**Adjustment of pressure to reach the required density of BiSbTe3 (P3m1)**

The task was to find the pressure at which the density of BiSbTe3 (P3m1) reached 7.142 g/cm³, within 0.020 g/cm³. This was determined with r2SCAN+D3(BJ) calculations in VASP. No runs could be made outside the settings 0, 0.5, 1 and 2 GPa.

The first run, at 1 GPa, gave 7.228 g/cm³. Because pressure raises the density, and because the value so far was too high, the search continued with 0.5 GPa. This run gave 7.128 g/cm³. The tolerance was met, and the search ended here. For reference, interpolating between the runs gave about 0.570 GPa for exactly 7.142 g/cm³.